This section searches 14 crystals of two elements for a density of 10.89 g/cm³ ± 0.50 g/cm³. Calculations use RPBE in SIESTA, one candidate at a time. The candidates and their known mean atomic mass:

| candidate | mean atomic mass (u) |
|---|---|
| SnO2 (rutile) | 50 |
| Pt2O (CdI2 type) | 135 |
| MnO (R-3m) | 35 |
| PtS (P4_2/m) | 114 |
| TiO2 (P4_2/mnm) | 27 |
| HfN (wurtzite) | 96 |
| Ga2Pt (antifluorite) | 112 |
| Ru3W2 (R-3m) | 134 |
| CuO (P4_2/mmc) | 40 |
| RhW (P4/mmm) | 143 |
| NbCo3 (Cu3Au type) | 67 |
| TiSi (rock salt) | 38 |
| GaAs (rock salt) | 72 |
| Si3Sn (Imm2) | 51 |

In earlier results for crystals of two elements, mean atomic mass and density mostly rise together: a higher mean atomic mass means a higher density. This informs which candidate is tried. First calculated: TiSi, with a density of 3.72 g/cm³. Since the value is below the target, Ga2Pt is chosen for its higher mean atomic mass (112 u). Result: 9.88 g/cm³. Below target. A candidate with a higher mean atomic mass is taken: PtS, mean atomic mass = 114 u, giving 10.54 g/cm³. The result matches 10.89 g/cm³, so this crystal is the one sought. The search ends after three runs.